The share of Ti replaced by Ta at which the transverse speed of sound of TiB2 (P6/mmm) reaches 4.524 km/s, within 0.200 km/s, is sought by calculations with PET-OMAD-S in UPET. The available settings are limited to 0, 33.3, 66.7 and 100 %.

The initial calculation is performed at 100 % and yields 3.828 km/s.

The first run was made at one end of the available settings, and its value was too low. Only settings on one side remain, so 66.7 % was run next. It gave 4.643 km/s. This lies within the tolerance of the target, and the search is stopped here.